Which of 8 crystals of space group R-3m has a volume per atom of 27.9 Å³, to within 0.7 Å³? Each candidate is calculated in turn with LDA in VASP 6.6.1. The table below gives the known mean atomic mass of every candidate.

| candidate | mean atomic mass (u) |
|---|---|
| HfTaN2 | 96.86 |
| PtTe | 161.34 |
| SiGe3 | 61.49 |
| Te | 127.60 |
| SnPbSe2 | 120.96 |
| NaReS2 | 68.33 |
| TaCuN2 | 68.13 |
| Y | 88.91 |

The choice is guided by earlier results for crystals of space group R-3m: in these, the volume per atom is mostly larger where the mean atomic mass is higher. The first calculation, for NaReS2, gives a volume per atom of 16.5 Å³. This is too low, so a crystal with a higher mean atomic mass is tried next: SnPbSe2, whose mean atomic mass is 120.96 u. It gives 26.7 Å³. A straight line through the last two results puts the target at a mean atomic mass of about 127.15 u. Of the candidates left, Te comes nearest (127.60 u), and it gives 30.8 Å³. Search closed after three runs. On the evidence gathered, the wanted mean atomic mass should lie between 120.96 u and 127.60 u. None of the candidates not yet calculated falls in that window. Of those calculated, SnPbSe2 came nearest, at 26.7 Å³.